Here I looked for the share of Hf replaced by Zr that gives BaSrHf2O6 (P4/mmm) a lattice parameter c of 8.4090 Å, allowing a deviation of 0.0050 Å. All runs used MACE-MPA-0+D3(BJ) in MACE 0.3.16. Keep in mind that we can only run the calculations at 0, 25, 50, 75 and 100 %, so the answer has to be one of those settings.

A first run at 25 % gives 8.3264 Å. Since the result falls short and one run says nothing about the direction, the next step is simply a test at 0 %. That gives 8.2993 Å. Moving this way made things worse. Going back to the other side, at 50 %, gives 8.3524 Å.

The direction was right and the step too small, so the next run goes further, to 75 %, with the result 8.3799 Å. Moving in the same direction was correct but did not go far enough. At 100 %, further along, the value is 8.4065 Å. That is within the tolerance, so the search stops here.

So you can follow the steps, I have put all the runs in a table in the order they were made.

| share replaced (%) | c (Å) |
|---|---|
| 25 | 8.3264 |
| 0 | 8.2993 |
| 50 | 8.3524 |
| 75 | 8.3799 |
| 100 | 8.4065 |